**Among crystals that contain tantalum: a crystal with a specified mean nearest-neighbour distance**

This brief searches 11 crystals that contain tantalum for a mean nearest-neighbour distance of 2.42 Å within 0.03 Å. Candidates are calculated one by one with PBEsol in VASP. Each candidate's mean atomic mass is known in advance:

| candidate | structure | mean atomic mass (u) |
|---|---|---|
| TaW3 | Cu3Au type | 183.1 |
| TiTa2V5C4 | P3m1 | 59.4 |
| Ta2Te2Se | Pm | 139.2 |
| Ta5NbCo2S12 | P321 | 75.0 |
| Ta4Ru2N3 | C2/m | 107.6 |
| TiTa2NbO8 | Immm | 52.6 |
| TaV2Co6Ni3 | R-3m | 67.7 |
| TaVCN | P31m | 64.5 |
| Ta2NbWO8 | Imm2 | 63.9 |
| Ta2VCo6Ni3 | R3m | 78.5 |
| ZrTi2TaSi4 | Pmm2 | 60.0 |

In crystals that contain tantalum, as earlier results show, a larger mean nearest-neighbour distance mostly accompanies a higher mean atomic mass. The search uses this as a guide.

1. The search starts with Ta5NbCo2S12, which gives 2.33 Å.
2. Too low, so the search moves to a higher mean atomic mass and takes Ta2VCo6Ni3, with 78.5 u. The result is 2.43 Å.

This crystal is the one sought, and the search ends.